# Setting the volume per atom of Cs2NaLaCl6 (Fm-3m) through the choice of share of Cl replaced by Br

For Cs2NaLaCl6 (Fm-3m), the share of Cl replaced by Br giving a volume per atom of 36.0 Å³ within 0.3 Å³ is located with PBEsol calculations in VASP 6.6.1. Calculations are available only at 0, 33.3, 66.7, 83.3 and 100 %.

The first run, at 0 %, gives 32.4 Å³.
The first run used an extreme setting and gave a value below the target, so only settings on one side remain. The next is 33.3 %, which gives 34.2 Å³.
A straight line through the last two runs reaches the target at about 67 %. The nearest available setting, 66.7 %, gives 36.0 Å³.
The target of 36.0 Å³ is thus met within tolerance, after three runs.